This section determines, by PBEsol calculations in VASP, the biaxial strain in the (0001) plane for which the density of B2PN (P3m1) is 3.122 g/cm³, within 0.008 g/cm³. The setting can take only the values -1.5, -0.75, 0, +0.75 and +1.5 %, and no others are available for calculation.

The search begins at 0 %, where the result is 3.181 g/cm³. At this stage the result was too high. It is known that stretching a crystal usually lowers its density. Accordingly, the search moved to +1.5 %, where the calculated value was 3.096 g/cm³. A straight line through the last two runs reaches the target at about +1.04 %. The nearest available setting, +0.75 %, gives 3.138 g/cm³. For +0.75 % the result was 3.138 g/cm³, the closest obtained to the target of 3.122 g/cm³. It nevertheless lies outside the tolerance, as does the result for the other neighbouring setting, and no setting between +0.75 % and +1.5 % is available. Linear interpolation between them gives about +1.04 %.